The aim is to find the share of Ir replaced by Rh at which Co3Ir (P-6m2) has a density of 11.5 g/cm³, to within 0.1 g/cm³. Calculations use revPBE in SIESTA. Only the settings 0, 33.3, 66.7 and 100 % can be used.

The search begins at 0 %, which gives 12.4 g/cm³. The starting setting was at the edge of the range, and its value is too high. So the search can only move one way. Next is 33.3 %, with a result of 11.4 g/cm³. The target is met within the tolerance, and the search is complete. For exactly 11.5 g/cm³, interpolation between runs gives a setting of about 30.0 %.